# Crystals of space group R-3: finding a crystal by its mean nearest-neighbour distance

The question: which of 13 crystals of space group R-3 has a mean nearest-neighbour distance of 2.5046 Å, within 0.0500 Å? The mean nearest-neighbour distance is calculated with PET-OMat-S in UPET, for one candidate at a time.

The known values of mean atomic mass for the candidates are as follows.

```
candidate  mean atomic mass (u)
VTlO3                      60.7
Ta3Ni4                    111.1
AgBiO3                     73.0
TaAl10Cu                   42.9
HfFeO3                     56.5
Ba2TaSbS6                  77.0
BaTiB2O6                   30.3
Ba2TaAsS6                  72.3
La3Pt2                    161.4
Ba2TaBiS6                  85.7
NbAg2BiO6                  61.4
LuScB2O6                   33.8
Na2TaNbO6                  41.6
```

Earlier results for crystals of space group R-3 show a pattern. Those with a higher mean atomic mass mostly have a larger mean nearest-neighbour distance. This guides our choice.

1. We begin with Na2TaNbO6. It gives 2.0857 Å.
2. Too low. The next candidate should have a higher mean atomic mass. We take AgBiO3 (73.0 u), which gives 2.2084 Å.
3. A straight line through the last two results puts the target at a mean atomic mass of about 148.8 u. Of the candidates left, La3Pt2 comes nearest, at 161.4 u, and it gave 2.9958 Å.
4. The last two results, joined by a straight line, point to a mean atomic mass of roughly 106.3 u. Next: Ta3Ni4 (111.1 u), result 2.4821 Å.

This crystal meets the target of 2.5046 Å. The search is complete.